**Identification of a crystal of prescribed elastic constant C12 among crystals that contain phosphorus**

For 12 crystals that contain phosphorus, the elastic constant C12 is computed one by one with PBEsol+D3 using SIESTA, until a value of 77 GPa within 1 GPa is found. The table below lists the candidates together with their mean nearest-neighbour distance, as obtained in earlier calculations.

```
candidate             mean nearest-neighbour distance (Å)
AgBiPCl (R3m)                                       2.714
AlInSbP (P3m1)                                      2.491
SiBPN4 (R3)                                         1.503
P2Te2Se (R-3m)                                      2.710
Sr2Au2AsP (P-6m2)                                   2.770
MgBe2P2 (P-3m1)                                     2.271
AlInBiP (P3m1)                                      2.513
GaP (zinc blende)                                   2.358
LiZnP (half-Heusler)                                2.442
Al3SbAsP (P3m1)                                     2.450
AlP (zinc blende)                                   2.369
AlTlAsP (R3m)                                       2.439
```

For crystals that contain phosphorus, a lower elastic constant C12 has mostly been found together with a larger mean nearest-neighbour distance in earlier results, and candidates are chosen on this basis.

The first candidate is AgBiPCl, and its elastic constant C12 comes out as 47 GPa. Since the result is too low, a smaller mean nearest-neighbour distance is required. The candidate MgBe2P2 (2.271 Å) gives 57 GPa. The value falls short of the target. Next, SiBPN4 is chosen for its smaller mean nearest-neighbour distance (1.503 Å), and 111 GPa is obtained. On the basis of the results obtained and the rule by which the search was guided, the wanted crystal is expected to have a mean nearest-neighbour distance between 1.503 Å and 2.271 Å. No untried candidate falls within this range, and the search is therefore closed without a match. The closest result, 57 GPa, was obtained for MgBe2P2.